For CoRuSi4 (R-3m), we look for the pressure at which the lattice parameter a comes to 3.774 Å, allowing a deviation of 0.003 Å. Each run uses PET-OMat-S in UPET 0.3.1. Calculations are available only at the following settings: 0, 2, 4 and 8 GPa.

At 4 GPa, the first result is 3.759 Å.

Recall that pressure usually shortens the lattice parameters. The value so far being too low, the next run takes 2 GPa, and the result is 3.776 Å. Here the result meets the target within the tolerance, and the search is complete after two runs.